Problem: find the thickness of a film with (11-20) faces for which the mean nearest-neighbour distance of NiTe (NiAs type) is 2.549 Å, within 0.002 Å. Method: calculations with PET-OMat-S, carried out in UPET. Runs are possible at 4, 6, 7.9 and 9.9 Å and at no other setting.

We start at 6 Å. The result is 2.528 Å. The value lies below the target, but from one run we cannot tell which way to move. A run at 4 Å gives 2.524 Å. The last step went the wrong way, so the next run is at 7.9 Å, on the other side. It gives 2.550 Å. Since this value lies within the tolerance, no further run is needed.

The table below lists every run described above, in the order in which it was made.

| thickness (Å) | mean nearest-neighbour distance (Å) |
|---|---|
| 6 | 2.528 |
| 4 | 2.524 |
| 7.9 | 2.550 |